## Search among crystals that contain manganese for a target net spin moment per atom

The aim is to find, among 15 crystals that contain manganese, one with a net spin moment per atom of 0.49 μB ± 0.07 μB. Candidates are calculated one by one with WC in Quantum ESPRESSO 7.5. The crystal structures were relaxed beforehand with PBEsol.

For each candidate, the density of states near the Fermi level from earlier calculations is shown in the table.

| candidate | DOS within 0.2 eV of the Fermi level (states/eV per atom) |
|---|---|
| MnFeCoPd (P4mm) | 1.250 |
| MnAuP (P-62m) | 0.753 |
| LaMnO3 (cubic perovskite) | 0.233 |
| TiMn2BiO6 (R3) | 0.414 |
| MnNi2Sb (Heusler) | 0.552 |
| MgMn2Co (F-43m) | 0.738 |
| Ti3MnS6 (R-3) | 0.433 |
| MnCoPdPt (P4mm) | 0.848 |
| SrLiMnAs2 (I-4m2) | 0.323 |
| MnFeCoNi5 (Pmm2) | 0.774 |
| MnCoNi2B4 (Pm) | 0.439 |
| SrMnAuAs2 (I-4m2) | 0.261 |
| Mn2CdCo (F-43m) | 1.089 |
| MnNi3 (Cu3Au type) | 1.049 |
| MnCuP (P-62m) | 0.690 |

Among crystals that contain manganese, earlier results link a higher density of states near the Fermi level to a larger net spin moment per atom in most cases. We use this to choose. The first candidate is MnNi3. Its net spin moment per atom comes out at 1.15 μB. The result exceeds the target. We move to MnCuP, with a lower density of states near the Fermi level of 0.690 states/eV per atom, and get 0.53 μB. This meets the target of 0.49 μB. The search ends here.